# Locating the biaxial strain in the (001) plane that yields a desired volume per atom for HfCoNiSi2 (I-4m2)

This section locates the biaxial strain in the (001) plane at which the calculated volume per atom of HfCoNiSi2 (I-4m2) equals 13.716 Å³, within 0.030 Å³. All runs use PET-OMat-S in UPET 0.3.1. No setting other than -2.4, -1.2, 0, +1.2 and +2.4 % can be sampled.

We start at 0 % and obtain 13.440 Å³. +2.4 % is chosen next because the value is too low and stretching a crystal usually gives it more volume. This run gives 13.714 Å³. This value falls inside the tolerance, which concludes the search.